**Selecting one of the crystals that contain tellurium by its shear modulus**

We want a crystal among 9 crystals that contain tellurium whose shear modulus is 18 GPa to within 1 GPa. Each candidate is calculated separately with Stillinger-Weber in LAMMPS 22 Jul 2025. Each candidate's volume per atom is already available from earlier calculations, as shown here.

| candidate | structure | volume per atom (Å³) |
|---|---|---|
| Cd4TeSeS2 | Cm | 27.66 |
| Zn2Hg2TeSe2S | R3m | 25.79 |
| Zn3Cd2Te2Se3 | R3m | 26.80 |
| Cd2Hg2Te3Se | Cm | 32.29 |
| Zn2Cd2TeSe2S | Pmm2 | 25.78 |
| ZnCdHg3Te4Se | Cm | 31.39 |
| Zn3HgTeSe3 | Cm | 25.44 |
| Cd2TeSe | P-4m2 | 30.73 |
| Cd6Te2SeS3 | Pmm2 | 28.12 |

Earlier calculations on crystals that contain tellurium show volumes per atom and shear moduli mostly moving in opposite directions: a larger volume per atom tends to come with a lower shear modulus. The search relies on this.

For Zn3Cd2Te2Se3, the first candidate, the calculated shear modulus is 26 GPa. The value is too high. Moving to a larger volume per atom, we take Cd2TeSe, whose volume per atom is 30.73 Å³, and obtain 24 GPa. To bring the value down, the next choice has a larger volume per atom: Cd2Hg2Te3Se, with 32.29 Å³, giving 18 GPa. This is the crystal the search was looking for. It took three runs.